Screening crystals of space group R-3 for a target elastic constant C13

The question is which of 9 crystals of space group R-3 has an elastic constant C13 of 200.6 GPa, to within 5.0 GPa. The elastic constant C13 is calculated for one candidate at a time with EAM in LAMMPS. The table below gives the mean nearest-neighbour distance of every candidate, taken from earlier calculations.

| candidate | mean nearest-neighbour distance (Å) |
|---|---|
| TiTa6 | 2.8355 |
| Al6Ag | 2.8488 |
| TaAl10Cu | 2.8211 |
| TaW6 | 2.7293 |
| Ag6Au | 2.8589 |
| ZrTiTa12 | 2.8343 |
| Ta3Ni4 | 2.4817 |
| W6Mo | 2.7353 |
| WMo6 | 2.7274 |

Earlier results for crystals of space group R-3 show that those with a larger mean nearest-neighbour distance mostly have a lower elastic constant C13, which guides the choice here. We begin with TaW6. Its elastic constant C13 is calculated as 192.2 GPa. The value falls short, so we pick WMo6, with a smaller mean nearest-neighbour distance of 2.7274 Å. Result: 196.8 GPa. This crystal meets the target of 200.6 GPa, so no further candidates need checking.